The task is to find the biaxial strain in the (0001) plane at which GaAs (wurtzite) has a volume per atom of 23.82 Å³, within 0.05 Å³. For this, calculations are made with RPBE in VASP 6.6.1. It should be kept in mind that runs are possible at -1.5, -0.75, 0 and +0.75 % and at no other settings.

The search is started at 0 %, where 24.45 Å³ is obtained.

A value that is too high has been obtained. As stretching a crystal usually gives it more volume, the next run is made at -1.5 %. This run yields 23.83 Å³. The difference from the target, 23.82 Å³, is now within the tolerance, so the search can be ended.